## Finding the share of C replaced by Si that gives C (diamond) a chosen mean nearest-neighbour distance

We want to know at which share of C replaced by Si the mean nearest-neighbour distance of C (diamond) comes to 2.050 Å, allowing a deviation of 0.050 Å. Calculations with PET-OMat-S in UPET give the answer. You may choose only among 0, 25, 50, 87.5 and 100 %, since no other settings can be run.

As a starting point, we take 25 %. The result is 1.699 Å.

That is too low. To find out which way to move, a second run at 0 % is needed. It gives 1.548 Å.

A linear estimate from the last two runs puts the target near 83 %. The nearest setting we can use is 87.5 %. It gives 2.137 Å.

The target lies between the results at 25 % and 87.5 %, so the next run is at 50 %, between the two. It gives 1.895 Å.

Since 50 % and 87.5 % are neighbours and their results bracket 2.050 Å without either being close enough, no setting satisfies the tolerance. We report 87.5 % as the closest, with 2.137 Å, and note that linear interpolation gives about 74 % for the target.

All runs described so far are summarised below, in the order in which they were performed.

| share replaced (%) | mean nearest-neighbour distance (Å) |
|---|---|
| 25 | 1.699 |
| 0 | 1.548 |
| 87.5 | 2.137 |
| 50 | 1.895 |